This section searches 11 crystals that contain aluminium for a band gap of 0.9 eV ± 0.2 eV. Calculations use PBE in GPAW 26.7.0, one candidate at a time. Crystal structures were relaxed with PBEsol before these calculations. Known values of mean atomic mass for all candidates:

```
candidate	mean atomic mass (u)
Na2AlCoO4 (C2/m)	24.5
Ti2AlAuO6 (Pmm2)	41.6
Al4Pt3Ir (R3)	110.7
AlIn3Au2 (Cmmm)	127.6
Y2AlGaO6 (R3)	37.1
Sc2AlGaO6 (R3)	28.3
Al6Co2NiCuPt2 (Pmm2)	66.0
NbAl2Ru (I-4m2)	62.0
YScAlInN4 (Pmm2)	41.5
TiAlBi2O6 (Fm-3m)	58.9
ScAl2In3N6 (P3m1)	44.0
```

The choice of the next candidate follows a trend seen in earlier results for crystals that contain aluminium: a higher mean atomic mass mostly comes with a smaller band gap. First calculated: Sc2AlGaO6, with a band gap of 4.8 eV. This is too high, so a crystal with a higher mean atomic mass is next: Al4Pt3Ir, with 110.7 u. It gives 0.0 eV. Below target. A candidate with a lower mean atomic mass is taken: Al6Co2NiCuPt2, mean atomic mass = 66.0 u, giving 0.0 eV. Since the value is below the target, Ti2AlAuO6 is chosen for its lower mean atomic mass (41.6 u). Result: 1.4 eV. Fitting a straight line to the last two points gives a mean atomic mass of about 50.3 u. ScAl2In3N6, at 44.0 u, is the nearest match left. It yields 0.8 eV. This crystal is the one that was looked for.